We look for the biaxial strain in the (001) plane at which the density of Co2NiRuSi8 (P2/m) reaches 5.135 g/cm³, within 0.004 g/cm³, and answer this with PET-OMat-S calculations in UPET. We restrict the search to -1, -0.5, 0, +0.5 and +1 %, since the setup allows runs at these settings only.

The first run, at +0.5 %, gives 5.082 g/cm³. The current value is too low, and stretching a crystal usually lowers its density. The next run therefore uses -0.5 % and returns 5.123 g/cm³. By a linear estimate, the target lies at about -0.79 %. The run at -1 %, the nearest available setting, gives 5.138 g/cm³. The result matches 5.135 g/cm³ within the tolerance, and the search stops after three runs.